I want to find the biaxial strain in the (001) plane at which SrClF (P4/nmm) has a strain normal to the plane of -2.60 %, within 0.30 %. For this, I run PBEsol calculations in Quantum ESPRESSO. The set of settings I can compute is fixed to -2.4, -1.2, +1.2 and +2.4 %, and no other setting can be checked.

I begin with a run at -2.4 % and obtain 2.73 %. So far the value is too high. It is known that a crystal that is stretched in a plane usually gets thinner across it. I therefore choose +1.2 % as the next setting and obtain -1.28 %. I estimate the target at about +2.4 % with a straight line through the previous two runs. Running at +2.4 %, the nearest setting, I obtain -2.53 %. This is close enough to -2.60 %, so no further run is needed.